The question was which of 8 crystals of space group R-3m that contain nitrogen had a band gap of 1.46 eV, within 0.10 eV. It was answered by HSE06 calculations in the unnamed plane-wave code, one candidate after another.

The mean nearest-neighbour distance of each candidate was known from earlier calculations and is listed below.

| candidate | mean nearest-neighbour distance (Å) |
|---|---|
| HfTiN2 | 2.175 |
| Nb2AlN | 2.352 |
| Lu3N2 | 2.339 |
| NbAgN2 | 2.090 |
| CdCN2 | 1.513 |
| ScVN2 | 2.101 |
| MgZn3C4N8 | 1.463 |
| Hf2AlN | 2.415 |

Among crystals of space group R-3m that contain nitrogen, a larger mean nearest-neighbour distance mostly went with a smaller band gap in earlier results, and the search made use of this.

The search started from NbAgN2, which gave 1.66 eV.

The value exceeded the target, so the search moved to a larger mean nearest-neighbour distance, taking HfTiN2 (2.175 Å). It gave 0.00 eV.

From the last two results, a straight line pointed to a mean nearest-neighbour distance of about 2.100 Å. The remaining crystal closest to this was ScVN2, with 2.101 Å. Its result was 0.00 eV.

No crystal was found. Over three runs, the computed values, together with the search rule, narrowed the expected mean nearest-neighbour distance to the range from 2.090 Å to 2.101 Å. No untried candidate lay in this range. The closest computed value was 1.66 eV, for NbAgN2.